Among 9 crystals that contain aluminium, the target is a formation energy of −2.10 eV/atom to within 0.08 eV/atom. Calculations use PBEsol in Quantum ESPRESSO and treat one candidate at a time. Earlier calculations already provide the mean nearest-neighbour distance for each candidate. These values are:

```
candidate   structure  mean nearest-neighbour distance (Å)
Zr2Al          I4/mcm                                 2.82
AlInO3             Cc                                 1.83
VAl2Fe4W       P4/mmm                                 2.47
ZnAlGaO4          I-4                                 1.82
NbAlSe2O2        Cmmm                                 2.12
Al2GaInS6          Pm                                 2.26
YAlGa2N4        P-42m                                 1.97
AlIn5As2P4       P3m1                                 2.51
LaAl3C3      P6_3/mmc                                 2.13
```

Within crystals that contain aluminium, earlier results link a larger mean nearest-neighbour distance to a higher formation energy in most cases. Candidates are chosen with this in mind.

Candidate 1, LaAl3C3, yields −0.17 eV/atom. Since the value is above the target, the next candidate has a smaller mean nearest-neighbour distance: ZnAlGaO4 at 1.82 Å, giving −2.12 eV/atom. The search therefore ends: this is the crystal sought.